The share of Sc replaced by Al is sought at which Sc3BiO6 (R3) has a Debye temperature of 548.3 K within 10.0 K. Each run is a PBEsol calculation in VASP 6.6.1. The accessible settings are limited to 0, 33.3, 66.7 and 100 %.

The search begins at 100 %, giving 598.0 K.

The first run used an extreme setting and gave a value that is too high, which leaves settings on one side only. The next is 66.7 %, giving 585.5 K.

Right direction, too short a step. The next run, further on at 33.3 %, gives 523.7 K.

Between the neighbouring settings 33.3 % and 66.7 %, the results pass the target 548.3 K without either coming within the tolerance. Setting 33.3 % comes closest, with 523.7 K. By linear interpolation the target would be reached at about 47 %.